## Adjusting the biaxial strain in the (10-10) plane to set the maximum zone-centre phonon frequency without LO shift of Pd (hcp)

We want to find the biaxial strain in the (10-10) plane at which Pd (hcp) has a maximum zone-centre phonon frequency without LO shift of 187 cm⁻¹, give or take 2 cm⁻¹. The runs use EAM in LAMMPS 22 Jul 2025. Keep in mind that calculations can be run only at -2, -1, 0, +1 and +2 %, so the answer has to be one of these settings.

The search begins at 0 %, with a result of 205 cm⁻¹. This is too high, and one run does not tell us which way to go, so a second run is made at +1 %. It gives 196 cm⁻¹. A linear estimate from the last two runs puts the target near +2.0 %. We run at +2 %, the closest setting available, and get 186 cm⁻¹. That is close enough to the target of 187 cm⁻¹, and the search stops after three runs.